Calculations with SevenNet-l3i5, performed in SevenNet 0.13.0, are used to find the pressure that brings the density of Si3N4 (P6_3/m) to 3.33 g/cm³ within 0.01 g/cm³. The set of settings for which runs are possible is limited to 0, 5, 10 and 15 GPa.

Starting at 0 GPa, the calculation yields 3.14 g/cm³.
The last value was found to be too low. This points to the side of 10 GPa, because pressure raises the density, and a value of 3.26 g/cm³ was obtained with that setting.
The straight line through the two latest values crosses the target at roughly 15.8 GPa. Accordingly, 15 GPa is chosen as the nearest available setting, and 3.32 g/cm³ is obtained.
This is within the tolerance of the target, 3.33 g/cm³, and the search was ended after three runs.